Using SevenNet-l3i5+D3(BJ) in SevenNet, we calculate the mean nearest-neighbour distance of 8 crystals of space group Cm one by one until we find a mean nearest-neighbour distance of 1.723 Å within 0.030 Å.

The following table gives the known mean atomic mass of each candidate.

```
candidate   mean atomic mass (u)
MgZn3Te4                    91.4
CdSnO2                      65.8
In6Te3Se2S                 105.1
Mg3Zn2HgO6                  41.7
ScInO3                      41.6
Ga4SbAs3                    78.2
In4TeSeS2                   91.2
Al2SiGeO7                   24.2
```

Among crystals of space group Cm, a higher mean atomic mass has so far mostly gone with a larger mean nearest-neighbour distance. This guides the choice of the next candidate.

Our first candidate, Ga4SbAs3, gives 2.481 Å.

The value exceeds the target. Next is Al2SiGeO7, with a lower mean atomic mass, namely 24.2 u. The calculation gives 1.708 Å.

This is the crystal that meets the target of 1.723 Å, so the search is complete.